Target: an energy above the undeformed crystal of 3.3 meV/atom for PbSe (rock salt), within 0.5 meV/atom. Calculations with PBE in the unnamed code search over isotropic strain. Runs can be made at +0.57, +0.73, +0.93 and +4.95 % and at no other settings.

Starting at +0.57 % gives 1.3 meV/atom. So far the result is too low, and the energy rises as the crystal is deformed further. The search therefore moves to +0.93 %: 3.3 meV/atom. That is close enough to 3.3 meV/atom, within tolerance, so no further run is made.